Which of 13 crystals of space group P4mm has a density of 7.76 g/cm³, to within 0.40 g/cm³? To answer this, the density is calculated for one candidate at a time, with PBE in SIESTA 5.4.2.

The table below gives the mean atomic mass of each candidate, which is known in advance.

```
candidate   mean atomic mass (u)
YPd3Ge                      96.2
KNbO3                       36.0
CoPdSi2                     55.4
MoBiN3                      69.4
NaSr2CBr                    58.0
Ti2TaWN2                    81.4
SrTi2PbO6                   48.7
TiTaW2                     149.1
TaAlCoIr                   114.8
Al6CoRhRu4                  60.7
Hf2TaWN2                   125.0
BaSrTi2O6                   41.7
Zr2TaWN2                    95.9
```

Among crystals of space group P4mm, a higher mean atomic mass has mostly gone together with a higher density in earlier results, and this is used to choose among the candidates. We start with TiTaW2. Its density is 14.80 g/cm³. That is too high, so the next candidate is a crystal with a lower mean atomic mass: Zr2TaWN2, whose mean atomic mass is 95.9 u. It gives 10.67 g/cm³. Assuming a straight line through the last two results gives an estimated mean atomic mass of 58.4 u. Of the candidates still open, NaSr2CBr, with 58.0 u, is closest. It gives 3.13 g/cm³. The last two results, taken on a straight line, point to a mean atomic mass of about 81.3 u. We therefore take Ti2TaWN2, whose mean atomic mass of 81.4 u is nearest, and obtain 10.83 g/cm³. From the last two results, a straight line suggests a mean atomic mass of about 72.1 u. The remaining candidate closest to this is MoBiN3 (69.4 u), giving 7.76 g/cm³. That matches the target, 7.76 g/cm³, and the search ends here.